The task is to find, among 8 crystals with the bcc structure, a crystal whose density of states near the Fermi level is 0.42 states/eV per atom within 0.04 states/eV per atom. I run PW91 in SIESTA for one candidate after another. Here is the volume per atom of each candidate, as known from previous calculations.

```
candidate,volume per atom (Å³)
Ta,18.208
Pd,15.425
Na,36.486
Mn,10.947
In,28.236
Ag,18.054
Nb,18.144
Li,19.912
```

Earlier results for crystals with the bcc structure show that those with a larger volume per atom mostly have a lower density of states near the Fermi level. I use this to choose the next candidate.

I begin the search with In and obtain 0.50 states/eV per atom.

I need a lower value, so I go to a crystal with a larger volume per atom. For Na, with 36.486 Å³, I get 0.44 states/eV per atom.

With this result I have found the crystal I was looking for.